The aim is to find the pressure at which Ga3AlN4 (P3m1) has a volume per atom of 10.75 Å³, to within 0.05 Å³. Each trial setting is calculated with PET-MAD-S 1.6 using UPET. Runs are available at 0, 5, 10 and 20 GPa and at no other settings.

The search opens with a run at 0 GPa, which gives 11.14 Å³. The value obtained so far is too high. Since pressure lowers the volume per atom, the next run uses 10 GPa, which gives 10.62 Å³. The target lies between the results at 0 GPa and 10 GPa, so the next run is at 5 GPa, between them. It gives 10.87 Å³. No setting reaches the target of 10.75 Å³. It lies between the results for the neighbouring settings 5 GPa and 10 GPa, but neither is within the tolerance. The closest is 5 GPa, with 10.87 Å³. A straight line between the two results would reach the target at about 7.4 GPa.